The goal is to find, among 10 crystals that contain nitrogen, a crystal whose band gap is 0.8 eV to within 0.1 eV. The band gap was computed with rev-vdW-DF2 in CP2K, candidate by candidate. The crystal structures were relaxed beforehand with a different method, PBE. These are the candidates, along with their mean atomic mass, which is already known:

| candidate | mean atomic mass (u) |
|---|---|
| Hf3CN2 (I4/mmm) | 95.92 |
| BaNa2MgPNO8 (P3) | 27.18 |
| Si5GeN8 (R-3m) | 23.22 |
| HfTiN2 (P4/nmm) | 63.59 |
| Sc3InN4 (P-43m) | 38.21 |
| Al4Ga3BN8 (Pm) | 27.50 |
| ScN (rock salt) | 29.48 |
| W5N6 (P6_3/mcm) | 91.20 |
| Hf4CN3 (Cmmm) | 96.00 |
| ScGaInN3 (P-3m1) | 45.25 |

The earlier results for crystals that contain nitrogen point to a trend: a higher mean atomic mass mostly goes along with a smaller band gap. That's what guides the choice here.

I started with HfTiN2, which gives 0.0 eV.

The value falls short, so the search moves to a lower mean atomic mass. ScGaInN3, with 45.25 u, comes out at 0.8 eV.

This one meets the target of 0.8 eV, so the search ends here after two runs.